On the pressure required for a given density of GaAs (Pa-3)

The question considered here is which pressure gives GaAs (Pa-3) a density of 5.570 g/cm³, to within 0.020 g/cm³. It is answered with PET-OMat-S calculations carried out in UPET. The set of settings at which calculations were possible is limited to 0, 1, 2 and 4 GPa.

At 0 GPa, the initial run yields 5.474 g/cm³. At this stage the result is too low. It is known that pressure raises the density, and the search therefore moves to 1 GPa. This setting gives 5.569 g/cm³. The result is therefore within the tolerance, and the search concludes.